## Finding the thickness of a film with (10-10) faces that gives InN (wurtzite) the wanted surface energy

We looked for the thickness of a film with (10-10) faces at which the surface energy of InN (wurtzite) comes to 1.365 J/m², give or take 0.002 J/m². All runs were done with PBEsol in the unnamed code. We only have calculations at 6.1, 9.2, 12.3 and 15.3 Å, so those are the settings to choose from.

At 6.1 Å, the first result is 1.273 J/m². At the end of the range, the first run gave a value that is too low. That leaves settings on one side only. Next is 12.3 Å, which gives 1.362 J/m².

That moved toward the target but fell short, so we continue to 15.3 Å and get 1.366 J/m². That result is within the tolerance, which ends the search.